Which of 8 crystals of space group R3m has a minimum optical phonon frequency of 121.63 cm⁻¹, to within 2.00 cm⁻¹? Each candidate is calculated in turn with PET-OMat-S+D3(BJ) in UPET 0.3.1. Previously calculated values of the volume per atom are as follows for each candidate.

```
candidate  volume per atom (Å³)
Zn2PBr                    23.32
Cs4CdAsP                  45.82
GaSbTe2S                  26.16
K4CdAsP                   36.01
ZnGeN2                    11.65
AlInAs2                   25.52
Rb4CdAsP                  40.71
Hf2BrN2Cl                 17.52
```

In earlier results for crystals of space group R3m, those with a larger volume per atom have mostly had a lower minimum optical phonon frequency. This trend, which holds for crystals of space group R3m, is used to guide the choice. The search starts with Hf2BrN2Cl, which gives 87.00 cm⁻¹. Since this lies below the target, the next candidate is ZnGeN2, with a smaller volume per atom of 11.65 Å³. It gives 120.49 cm⁻¹. This is the crystal that matches 121.63 cm⁻¹, so the search finishes here.